This search looked for a crystal among 13 phosphorus-doped crystals with a substitution energy of 2.1 eV, within 0.2 eV. The substitution energy was computed one candidate at a time, with r2SCAN in the unnamed code.

The table below lists the change in volume per atom of each candidate, taken from earlier calculations.

\begin{tabular}{lrrr}
\hline
candidate & crystal structure & defect & change in volume (\%) \\
\hline
Zr2TaSiC4 & P3m1 & P-doped, cell of 32 atoms & -0.113 \\
HgSe & zinc blende & P-doped, cell of 54 atoms & -0.716 \\
K2PtC2 & P-3m1 & P-doped, cell of 30 atoms & 3.929 \\
IrSnSe & P2\_1/c & P-doped, cell of 36 atoms & -1.129 \\
SiGe2Sn & P-4m2 & P-doped, cell of 32 atoms & -0.063 \\
InAlN2 & Cm & P-doped, cell of 32 atoms & 3.860 \\
GeSn6C5 & P3m1 & P-doped, cell of 36 atoms & -1.991 \\
YC2 & I4/mmm & P-doped, cell of 24 atoms & 3.126 \\
NbSi3C4 & P3m1 & P-doped, cell of 32 atoms & 2.460 \\
MgMoO4 & C2/m & P-doped, cell of 48 atoms & 4.730 \\
Mo3Te4 & R-3 & P-doped, cell of 28 atoms & -1.406 \\
ZnWO4 & P2/c & P-doped, cell of 24 atoms & 17.905 \\
MnCdSe2 & Cm & P-doped, cell of 32 atoms & -1.153 \\
\hline
\end{tabular}

Among phosphorus-doped crystals, a larger change in volume per atom had mostly come with a higher substitution energy in earlier results, so this trend was followed when picking candidates. The first calculation was for P-doped YC2, and the result was 0.7 eV. Because the result was too low, the search turned to a larger change in volume per atom. P-doped MgMoO4, with a change in volume per atom of 4.730 %, gave 7.6 eV. A linear estimate based on the last two results gave a change in volume per atom of about 3.451 %. The closest remaining candidate, P-doped InAlN2 at 3.860 %, gave 2.2 eV. This met the target: P-doped InAlN2 gave 2.2 eV, and three runs had been needed in total.